The target is a mean nearest-neighbour distance of 2.676 Å (within 0.002 Å) for W2Mo (I4/mmm). Calculations with PBEsol in VASP 6.6.1 locate the required thickness of a film with (001) faces. The accessible settings are limited to 4.7, 9.5, 14.2 and 18.9 Å.

Initially, at 18.9 Å, the value is 2.686 Å.
Here the first setting, taken from one end of the range, gave too high a result. Consequently, the search moves to 14.2 Å, which gives 2.675 Å.
Since this matches the target of 2.676 Å within the tolerance, no further runs are needed.